For SiGeO4 (Cm), we search for the biaxial strain in the (100) plane at which the volume per atom equals 18.080 Å³ within 0.030 Å³. All runs use PET-MAD-S 1.6 in UPET. Only -3, -2, -1 and 0 % are available as settings for the runs.

We start at 0 % and obtain 18.452 Å³. We know that stretching a crystal usually gives it more volume. With the current value too high, this points to -2 %, which yields 18.064 Å³. That is close enough to the target 18.080 Å³, and the search ends. It takes two runs in total. Between the runs, an interpolation places the exact value of 18.080 Å³ near -1.92 %.